For AlCo (CsCl type), the mean nearest-neighbour distance should reach 2.4786 Å, give or take 0.0004 Å. The setting varied is the strain along [001] under uniaxial stress, and each run uses MEAM in LAMMPS 22 Jul 2025. Runs are available only at the following settings: 0, +0.75, +1.5 and +2.25 %.

A first run at 0 % yields 2.4760 Å. Going to +0.75 % is the natural next step, because the value is too low and stretching a crystal usually moves its atoms apart. The run at +0.75 % gives 2.4787 Å. That is within the tolerance of the target, so the search ends after two runs in total.